Adjustment of biaxial strain in the (110) plane to obtain a given phonon-limited electron mobility at 300 K normal to the strained plane in ZnS (zinc blende)

For ZnS (zinc blende), the biaxial strain in the (110) plane is sought at which the phonon-limited electron mobility at 300 K normal to the strained plane equals 494.33 cm²/(V s), with a tolerance of 5.00 cm²/(V s). The values are obtained from calculations with r2SCAN in VASP 6.6.1. Mobilities combine HSE06 bands (VASP) with GGA electron–phonon couplings (Quantum ESPRESSO). Only the settings -2, -1, 0, +1 and +2 % are accessible to calculation.

The first run, at 0 %, gives 438.17 cm²/(V s). The result lies below the target. Since one run alone does not show which way to go, a further calculation follows at -1 %. It yields 473.62 cm²/(V s).

A linear estimate based on the last two results places the target near -1.6 %. The run is therefore made at -2 %, the closest available setting, and yields 492.54 cm²/(V s). The result is therefore close enough to the target of 494.33 cm²/(V s), and the search ends after three runs.